Calculations with PBE, run in SIESTA 5.4.2, were set up to find the strain along [010] under uniaxial stress at which the mean nearest-neighbour distance of NiPtSi2 (Pmc2_1) reached 2.339 Å, give or take 0.001 Å. Only a fixed set of settings was available for the simulations: -3.6, -2.4, -1.2 and 0 %.

The search began at 0 %, which gave 2.344 Å.

The value so far was too high. Since stretching a crystal usually moves its atoms apart, the next run used -1.2 %, which gave 2.338 Å.

With that, the target of 2.339 Å was met, and the search stopped.

The runs, interpolated, placed exactly 2.339 Å near -1.00 %.